Consider CaCrO4 (I4_1/amd). Calculations with PBE in VASP are used to find the biaxial strain in the (001) plane at which its strain normal to the plane equals -0.76 %, to within 0.08 %. Only the settings -1.5, -0.75, +0.75 and +1.5 % are open to calculation, so the search proceeds over this list alone.

A first calculation at -0.75 % yields 0.41 %.

So far the value is too high. Since a crystal that is stretched in a plane usually gets thinner across it, the next setting should lie on the side that corrects this, and we therefore try +0.75 %, which gives -0.37 %.

A linear estimate from the last two points puts the target at roughly +1.50 %, so the next run is at +1.5 %, the nearest setting we can use. It yields -0.72 %.

This falls within the tolerance, and with it the search ends after three runs in all.